**Si (diamond): determination of the strain along [110] under uniaxial stress that yields a target uniaxial stress**

The target is a uniaxial stress of -2.374 GPa for Si (diamond), with an accepted deviation of 0.400 GPa. The required strain along [110] under uniaxial stress is found from a series of r2SCAN calculations in VASP. Runs are possible at the following settings only: -2.4, -1.2, +1.2 and +2.4 %.

At +2.4 %, a value of 3.989 GPa is obtained in the first run.

So far the result is too high. It is known that more stretching needs more tensile stress. The search is therefore moved to +1.2 %, and 2.049 GPa is obtained.

From a linear estimate based on the last two results, the target is expected near -1.5 %. The closest setting that can be used is -1.2 %, where -2.152 GPa is obtained.

The target is thereby met within the tolerance, so no further runs are made.

The table below lists each run described above, in the order of execution.

```
strain (%)	uniaxial stress (GPa)
2.4	3.989
1.2	2.049
-1.2	-2.152
```